I looked for the biaxial strain in the (0001) plane at which Sr2NCl (R-3m) has a volume per atom of 22.28 Å³, allowing 0.06 Å³ either way, using PBEsol in VASP. Runs are possible only at the following settings: -2, -1, 0, +1 and +2 %.

I began at 0 %, which gave 22.45 Å³. With the result too high, I relied on the fact that stretching a crystal usually gives it more volume. That points towards −2 %, which gave 21.84 Å³. On a straight line through the two latest runs, the target falls at about −0.6 %. The run at −1 %, the closest available, gave 22.15 Å³. The target of 22.28 Å³ falls between the results for the neighbouring settings −1 % and 0 %. Since neither result is within the tolerance, no setting qualifies. The best available is −1 %, with 22.15 Å³, and a linear estimate between the two results gives about −0.6 %.